Here we search for the biaxial strain in the (001) plane that gives Ir2SiGe (P2_1) an in-plane stress of −4.44 GPa, with a tolerance of 0.40 GPa, by running PBE calculations in GPAW 26.7.0. Runs are available at -1.5, -0.75, +0.75 and +1.5 % and at no other settings.

A first calculation at +0.75 % yields 2.09 GPa.

A value that is too high can be corrected with some basic physics: more stretching needs more tensile stress. So we move to −1.5 %. This gives −4.37 GPa. This lies within the tolerance, so we are done.